Search over biaxial strain in the (11-20) plane for a target volume per atom in Ge3N4 (P6_3/m)

Sought here is the biaxial strain in the (11-20) plane at which Ge3N4 (P6_3/m) attains a volume per atom of 12.80 Å³, within 0.02 Å³, as calculated with r2SCAN in VASP 6.6.1. For this search, the permitted settings are 0, +1, +2 and +3 % and no others.

The search begins at 0 %, which gives 12.36 Å³.

Because stretching a crystal usually gives it more volume, a value that is too low calls for a move toward +1 %. The run there gives 12.51 Å³.

The last two runs, joined by a straight line, point to about +2.9 %. Taking the nearest setting, +3 %, gives 12.79 Å³.

With 12.79 Å³ at +3 %, the target of 12.80 Å³ is met after three runs.